Finding a wanted shear modulus among crystals of space group Im-3m

Which of 10 crystals of space group Im-3m has a shear modulus of 21.2 GPa, within 3.0 GPa? To answer this, the shear modulus is computed with SevenNet-0, using SevenNet, for one candidate at a time.

For each candidate, the mean nearest-neighbour distance has already been calculated. These values are given in the table that follows.

| candidate | mean nearest-neighbour distance (Å) |
|---|---|
| Ba3CaTi4O12 | 2.16 |
| Ba4Sn3PbO12 | 2.27 |
| Ta7In | 2.89 |
| Cs4SnPb3F12 | 2.63 |
| Hf3NbAl12 | 2.86 |
| Nb4Co7Ge6 | 2.48 |
| Ta3NbAl12 | 2.82 |
| Na4Ta3NbO12 | 2.16 |
| Rb3NaMg4F12 | 2.21 |
| Al7Pt3 | 2.57 |

The choice is guided by earlier results for crystals of space group Im-3m, in which a larger mean nearest-neighbour distance was mostly accompanied by a lower shear modulus.

The first candidate is Ba4Sn3PbO12, whose shear modulus comes out as 75.2 GPa.

Because the last result is too high, the search moves to a crystal with a larger mean nearest-neighbour distance, namely Ta3NbAl12 (2.82 Å). The result is 17.1 GPa.

The result lies below the target, so the search turns to Cs4SnPb3F12, whose mean nearest-neighbour distance of 2.63 Å is smaller. Its calculated value is 15.7 GPa.

The result for Cs4SnPb3F12 moved away from the target, against the rule of thumb, so the mean nearest-neighbour distance is not the only factor that matters. The search continues. Because the last result is too low, the search moves to a crystal with a smaller mean nearest-neighbour distance, namely Al7Pt3 (2.57 Å). The result is 20.0 GPa.

This is close enough to the target of 21.2 GPa, and the search among the crystals ends here.